Among 16 crystals that contain antimony, the aim is to find one with a minimum direct gap of 0.46 eV, within 0.10 eV. The minimum direct gap is calculated with PBE+D3(BJ) in VASP, one candidate at a time.

The table below lists the formation energy for each candidate. These values come from earlier calculations.

```
candidate	formation energy (eV/atom)
SbAsI6 (R3)	-0.5935
Bi2Sb2Se3S3 (R3m)	-0.3472
InSb3Se6 (R3m)	-0.3340
Bi2Sb2Te3S3 (Cm)	-0.2537
VSbBr8 (P2)	-0.8537
SbSI (Pnma)	-0.5417
Bi5SbTe5Se4 (P3m1)	-0.2757
LiSbO2 (P4mm)	-1.5895
Sb4S3O3 (C2)	-0.7586
Sb3As5O12 (P1)	-1.2599
LiSbNF (R3m)	-1.1303
Bi2Sb2Te3S3 (R3m)	-0.3061
Sb2Se3 (Pnma)	-0.2673
ZrSb2H2O6 (P-3m1)	-1.3814
LiNbSb2O6 (P4mm)	-1.7391
NaNbSb2O6 (P4mm)	-1.7305
```

For crystals that contain antimony, the minimum direct gap has mostly decreased as the formation energy increased in earlier results. The choice of the next candidate follows this pattern.

1. First, SbAsI6 is examined. Its minimum direct gap is 1.89 eV.
2. The target lies below this value. The next crystal should have a higher formation energy, and Bi2Sb2Te3S3 (Cm), at -0.2537 eV/atom, is chosen. Its result is 0.48 eV.

This crystal meets the target of 0.46 eV within the tolerance. Two runs were needed in total.